Goal: find which of 12 crystals that contain barium comes to a formation energy of -1.116 eV/atom, within 0.080 eV/atom. I ran r2SCAN in VASP 6.6.1, one candidate after another. I collected the volume per atom of the candidates from earlier calculations in this table:

```
candidate     structure  volume per atom (Å³)
BaAgF6             R-3m                  14.7
BaAg2GeS4         I-42m                  23.7
Ba2TaRuO6         Fm-3m                  13.4
BaPbS2           P2_1/c                  31.2
BaLi2O2        I4_1/amd                  15.8
Cs2BaV4O12       P4/mmm                  19.7
Ba2AuP          Heusler                  30.5
BaSr2Ti2SnO9       P3m1                  12.7
Ba2AuSbS4          Pmmm                  28.9
BaSrZr2O6          Amm2                  14.6
BaTi2PbO6        P4/mmm                  12.4
Ba2TiRuO6        P4/mmm                  12.8
```

Among crystals that contain barium, a larger volume per atom has mostly gone with a higher formation energy in earlier results, so I let that guide which candidate to try. I began with Ba2TaRuO6 and got -2.783 eV/atom. Too low. I moved to Ba2AuSbS4, whose volume per atom is larger at 28.9 Å³, and got -1.096 eV/atom. This crystal fits the target within the tolerance, and I stopped the search after two runs.